Pressure needed to reach a target mean nearest-neighbour distance in BaTiSO2 (P4/mmm)

We look for the pressure at which the mean nearest-neighbour distance of BaTiSO2 (P4/mmm) equals 2.250 Å, allowing a tolerance of 0.002 Å. The answer comes from calculations with PBEsol in Quantum ESPRESSO. Calculations are available only at the following settings: 0, 2.5, 5 and 7.5 GPa.

We begin at 0 GPa, where the calculation gives 2.276 Å.

The value so far is too high. Since pressure usually brings the atoms closer together, the next setting to try is 2.5 GPa, which gives 2.262 Å.

A straight line through the last two runs reaches the target at about 4.6 GPa. The nearest available setting is 5 GPa, which gives 2.250 Å.

The run at 5 GPa gives 2.250 Å, which meets the target. In total the search needed three runs.